# Finding the biaxial strain in the (11-20) plane at which CrTe (NiAs type) reaches a set density

For CrTe (NiAs type), the biaxial strain in the (11-20) plane is sought that brings the density to 7.33 g/cm³, within 0.02 g/cm³, using PBEsol calculations in GPAW 26.7.0. No setting other than -2.4, -1.2, 0, +1.2 and +2.4 % can be run.

At 0 %, the first run yields 7.15 g/cm³. It is known that stretching a crystal usually lowers its density. The value so far is too low, so the search continues with -2.4 %, which yields 7.40 g/cm³. A straight line through the two latest results meets the target near -1.7 %, so the next run uses -1.2 % and gives 7.28 g/cm³. No available setting reaches 7.33 g/cm³ within tolerance. The target lies between the results for -2.4 % and -1.2 %, and -1.2 % is the closer, at 7.28 g/cm³. A linear estimate places the target at about -1.7 %.